### Finding the biaxial strain in the (001) plane at which FeB (Pnma) reaches a target volume per atom

We sought the biaxial strain in the (001) plane at which the volume per atom of FeB (Pnma) reaches 7.848 Å³, within 0.010 Å³, using PET-OMat-S calculations in UPET. Within this study, runs can be made at -1.6, -0.8, 0, +0.8 and +1.6 % and at no other setting.

The first run, at 0 %, gives 7.969 Å³. At this stage the result was too high. It is known that stretching a crystal usually gives it more volume, so −1.6 % was chosen next, giving 7.820 Å³. Bracketed between −1.6 % and 0 %, the target was approached with a run at −0.8 %, which gives 7.892 Å³. No setting reached the target of 7.848 Å³. The neighbouring settings −1.6 % and −0.8 % bracket it, but neither result lies within the tolerance. The closest is −1.6 %, with 7.820 Å³, and linear interpolation between the two results places the target at about −1.29 %.

For completeness, the table below gives every run described above in chronological order.

```
strain (%),volume per atom (Å³)
0,7.969
-1.6,7.820
-0.8,7.892
```